Shear strain between [1-100] and [0001] that gives CrSe (NiAs type) the wanted Fermi velocity

The goal is a Fermi velocity of 3.287 ×10⁵ m/s for CrSe (NiAs type), within 0.005 ×10⁵ m/s. The setting varied is the shear strain between [1-100] and [0001]. Calculations use PBEsol in SIESTA. The structures used here come from a prior relaxation with PBE. The available settings are limited to 0, +1.8, +3.6 and +5.4 %.

At 0 %, the first run gives 3.380 ×10⁵ m/s. An extreme setting was used first. Its result is too high. This leaves the settings on one side only. The workflow selects +1.8 % from them and obtains 3.351 ×10⁵ m/s. The last two results define a straight line. This line meets the target at about +5.8 %. The next run uses the nearest setting, +5.4 %, and gives 3.287 ×10⁵ m/s. The target of 3.287 ×10⁵ m/s is reached within the tolerance. The search stops after three runs.